Calculations with PBE in Quantum ESPRESSO are used to identify the strain along [0001] under uniaxial stress that brings the transverse strain of TiS (NiAs type) to -0.15 %, within 0.03 %. The set of permitted settings comprises -1, -0.5, +0.5 and +1 % and nothing beyond these.

The search begins at +1 %, where the result is -0.32 %.
It is known that a crystal that is stretched in one direction usually shrinks across it. As the value at this stage is too low, the search proceeds to -0.5 %, which gives 0.17 %.
A linear estimate based on the last two results places the target near +0.48 %. The run is therefore made at +0.5 %, the closest available setting, and yields -0.16 %.
The result is therefore close enough to the target of -0.15 %, and the search ends after three runs.